**A wanted ionisation energy sought among films with (0001) faces that contain oxygen**

Calculations with PBEsol in Quantum ESPRESSO 7.5 are made for one candidate at a time, to find which of 8 films with (0001) faces that contain oxygen has an ionisation energy of 4.875 eV within 0.200 eV. The candidates are listed below together with their mean nearest-neighbour distance, taken from earlier calculations.

```
candidate,crystal structure,film,mean nearest-neighbour distance (Å)
SiO2(0001),P3_121,5.5 Å,1.5763
Rh2O3(0001),R-3c,6.9 Å,1.9618
Ga2O3(0001),R-3c,6.7 Å,1.8642
Ti3Zn2O8(0001),R-3m,14.1 Å,1.9316
GeO2(0001),P3_221,7.6 Å,1.7588
ZnSnO3(0001),R-3,4.7 Å,1.9278
Bi2O3(0001),R-3c,6.9 Å,2.1764
Li2MnO2(0001),P-3m1,5.2 Å,1.9916
```

Earlier results for films with (0001) faces that contain oxygen indicate that a larger mean nearest-neighbour distance mostly comes with a lower ionisation energy, and the candidates are chosen with this in mind. Li2MnO2(0001) is calculated first and yields 1.746 eV. This is too low, so a crystal with a smaller mean nearest-neighbour distance is taken next: GeO2(0001), with 1.7588 Å. It gives 8.239 eV. The last two results, joined by a straight line, suggest a mean nearest-neighbour distance of about 1.8794 Å. Among those left, Ga2O3(0001) (1.8642 Å) is closest, and it gives 7.192 eV. Too high a value is obtained, so the search moves to a larger mean nearest-neighbour distance. For Rh2O3(0001), with 1.9618 Å, the result is 4.906 eV. This crystal is therefore the one sought, and the search is ended.